Which of 10 crystals of space group P-3m1 that contain oxygen has a band gap of 1.52 eV, to within 0.10 eV? The band gap is calculated for one candidate after another with PBE in VASP 6.6.1.

From earlier calculations, formation energy is already known for each candidate:

```
candidate   formation energy (eV/atom)
AlGaAg2O4                        −1.60
SiCO4                            −1.40
Sr4Nb2O9                         −2.89
ScCrAu2O4                        −1.74
NaLiNb2O4                        −2.34
AlGaCu2O4                        −1.69
AlGaAu2O4                        −1.52
Sr3MgNb2O9                       −2.96
MgNb2Pb3O9                       −2.12
AlAu2PbO4                        −1.06
```

For crystals of space group P-3m1 that contain oxygen, earlier results indicate that band gap mostly falls where formation energy is higher. The search uses this to pick candidates.

Starting with AlGaAu2O4, the calculation gives 0.15 eV. Too low. Next is NaLiNb2O4, whose formation energy of −2.34 eV/atom is lower, with a result of 1.53 eV. The search is complete after two runs, since this crystal meets the target.